Among 10 crystals of three elements, we want one whose minimum direct gap is 2.416 eV, within 0.100 eV. The minimum direct gap is calculated for each candidate in turn, with WC in FLEUR. We did not relax the structures in this step. That had already been done with PBEsol. The mean atomic mass of each candidate is already known and is listed below.

```
candidate	structure	mean atomic mass (u)
Na2PtCl6	Fm-3m	50.4
Zn2TeSe	P3m1	84.3
GaInP2	R3m	61.6
AlAgO2	R-3m	41.7
ScAlN2	I4_1/amd	25.0
ZnAl2O4	spinel	26.2
Ga4As3P	P-4m2	66.8
Al2SbAs	P3m1	62.7
Mg3ZnO4	P4/mmm	25.3
TiNiGe	half-Heusler	59.7
```

For crystals of three elements, earlier results point to a trend: as the mean atomic mass goes up, the minimum direct gap mostly goes down. So a higher mean atomic mass suggests a smaller minimum direct gap, and we pick accordingly.

Starting with GaInP2, we get a minimum direct gap of 0.626 eV.

Below target, so on to AlAgO2, where the mean atomic mass is lower (41.7 u). It gives 1.978 eV.

That is too low, so we move to a crystal with a lower mean atomic mass: ZnAl2O4, at 26.2 u. It gives 3.998 eV.

That wraps up the search. Going by the results so far and the rule we used to guide it, the crystal we want should have a mean atomic mass between 26.2 u and 41.7 u, but none of the untried candidates falls in that range. The closest result was AlAgO2's, at 1.978 eV.